At which biaxial strain in the (100) plane does the mean nearest-neighbour distance of CuAg5Sn2 (Pmm2) reach 2.88 Å, within 0.01 Å? Calculations with PBE in the unnamed code answer this. The data set covers -3, -2, -1 and 0 % and no other settings.

First run: at 0 %, 2.92 Å. So far the result is too high. We know that stretching a crystal usually moves its atoms apart. This points to -2 %, which gives 2.88 Å. This is close enough to 2.88 Å. The search is complete.